Finding the strain along [110] under uniaxial stress at which TiRu (CsCl type) reaches a target transverse strain

This section seeks the strain along [110] under uniaxial stress that brings the transverse strain of TiRu (CsCl type) to -0.34 %, within 0.07 %. The calculations are done with PET-OMat-S in UPET 0.3.1. Only the settings -2.4, -1.2, +1.2 and +2.4 % were available for the runs.

First, -2.4 % is tried, giving 0.75 %. It is known that a crystal that is stretched in one direction usually shrinks across it. With the present value too high, the next run therefore uses +1.2 %, which yields -0.34 %. The tolerance is satisfied at this point, which concludes the search.